### Which pressure brings GeBr4 (P2_1/c) to the target band gap?

This part looks for the pressure that gives GeBr4 (P2_1/c) a band gap of 3.108 eV, within 0.010 eV. All runs use revTPSS in VASP. The geometries come from an earlier relaxation with r2SCAN+D3(BJ). We can only run the calculation at 0, 1, 2 and 3 GPa.

We start at 0 GPa, which gives 3.216 eV.

A first run at the outermost setting gave a value that was too high. The only way to go from there is toward the other end, so we tried 2 GPa next and got 3.102 eV. With that, the result is within the tolerance and the search is done.